### Tuning the mean nearest-neighbour distance of InTlS3 (R3m) by biaxial strain in the (0001) plane

For InTlS3 (R3m), the biaxial strain in the (0001) plane is sought at which the mean nearest-neighbour distance comes to 2.6315 Å, with a tolerance of 0.0010 Å. Each run uses MACE-MPA-0+D3(BJ) as implemented in MACE. The available runs are restricted to the settings -1, 0, +1 and +2 %.

The first run, at +2 %, gives 2.6403 Å.

It is known that stretching a crystal usually moves its atoms apart. With the present value too high, the appropriate next setting is 0 %, and it gives 2.6218 Å.

From the last two runs, a linear estimate puts the target at approximately +1.0 %. The next run is therefore at +1 %, the nearest setting available, and gives 2.6309 Å.

With this result the target of 2.6315 Å is met within the tolerance, and the search ends.

The runs described above are listed below in the order in which they were performed.

```
strain (%)  mean nearest-neighbour distance (Å)
2                                        2.6403
0                                        2.6218
1                                        2.6309
```